Biaxial strain in the (0001) plane as a means of setting the density of WTe2 (P6_3/mmc)

We seek the biaxial strain in the (0001) plane at which the density of WTe2 (P6_3/mmc) equals 9.766 g/cm³ to within 0.020 g/cm³. The calculations use rev-vdW-DF2 as implemented in VASP. Runs are limited to -1.5, -0.75, 0, +0.75 and +1.5 %, and no intermediate settings are available.

We begin at 0 %, which gives 9.541 g/cm³. Physically, stretching a crystal usually lowers its density. As the value so far is too low, the next run was made with -1.5 %, which yields 9.762 g/cm³. With this, the target of 9.766 g/cm³ is met within the tolerance, and the search stops here.